At which biaxial strain in the (0001) plane does the volume per atom of Na6BiP (P-6m2) come to 27.131 Å³? The answer is found by calculations with PBEsol in VASP. A deviation of up to 0.060 Å³ is accepted. Runs are possible only at the following settings: 0, +0.75, +1.5 and +2.25 %.

At 0 %, the first run gives 26.753 Å³. The current value is too low. It is known that stretching a crystal usually gives it more volume. The search therefore moves to +0.75 %, which gives 27.117 Å³. The target of 27.131 Å³ is reached within the tolerance. The search stops after two runs.